A search of films with (11-20) faces for a given ionisation energy

Given 9 films with (11-20) faces, we look for one whose ionisation energy equals 3.69 eV within 0.04 eV, calculating candidates one by one with PBEsol in GPAW. Structural relaxation was carried out separately, with PBE, prior to these calculations.

From earlier calculations, the candidates have the following band gap:

```
candidate         crystal structure    film  band gap (eV)
NaYF4(11-20)                   R-3m   3.9 Å            6.7
InN(11-20)                 wurtzite   5.4 Å            0.4
AlGaIn2P4(11-20)               P3m1  10.1 Å            1.5
SrIn2SbP(11-20)              P6_3mc   8.8 Å            0.2
AlBiO3(11-20)                   R3c   5.4 Å            2.4
MgZn2Te3(11-20)                P3m1   8.9 Å            1.9
Cd2HgSeS2(11-20)               P3m1   8.5 Å            1.2
GeTe(11-20)                     R3m  12.7 Å            0.7
ZnCdHgSe3(11-20)               P3m1   4.3 Å            1.9
```

Earlier results for films with (11-20) faces show that those with a larger band gap mostly have a higher ionisation energy. This guides the choice of the next candidate.

For MgZn2Te3(11-20), the first candidate, the calculation gives 5.47 eV. This result is too high. A crystal with a smaller band gap is tried next. That is InN(11-20), with a band gap of 0.4 eV. It gives 5.28 eV. The result exceeds the target. We therefore choose SrIn2SbP(11-20), whose band gap is smaller (0.2 eV), and obtain 3.69 eV. The result meets the target of 3.69 eV, so this is the crystal that was looked for.